Which biaxial strain in the (001) plane brings the mean nearest-neighbour distance of Si3Ge2SnN8 (C2) to 1.781 Å within 0.001 Å? Runs with PBE in GPAW 26.7.0 answer this. Calculations exist for -2.4, -1.6, -0.8 and 0 % and for no other settings.

A first calculation at -2.4 % returns 1.770 Å. Because stretching a crystal usually moves its atoms apart, a result that is too low calls for a move toward -0.8 %. That run gives 1.781 Å. That matches 1.781 Å within the tolerance, and the search is done.